The task is to pick from 12 crystals of the CdI2 type the one whose Fermi velocity is 1.27 ×10⁵ m/s, to within 0.20 ×10⁵ m/s. Each candidate in turn is calculated with PBE+D3(BJ), using VASP 6.6.1.

We already know the volumes per atom from earlier calculations. They are:

```
candidate  volume per atom (Å³)
RuSe2                      18.8
NaS2                       18.7
VO2                        10.8
MoSe2                      19.5
RuS2                       16.1
NbSe2                      20.7
CrBr2                      24.7
RhTe2                      23.2
ZnSe2                      19.6
TaSe2                      21.0
PdTe2                      23.8
PdS2                       16.5
```

Earlier results for crystals of the CdI2 type link the two properties: a larger volume per atom usually means a higher Fermi velocity. We use this to choose.

First comes TaSe2, with a result of 5.71 ×10⁵ m/s.

The result exceeds the target, so a smaller volume per atom is needed. VO2 has 10.8 Å³ and gives 1.39 ×10⁵ m/s.

So this crystal is the one. The search took two runs.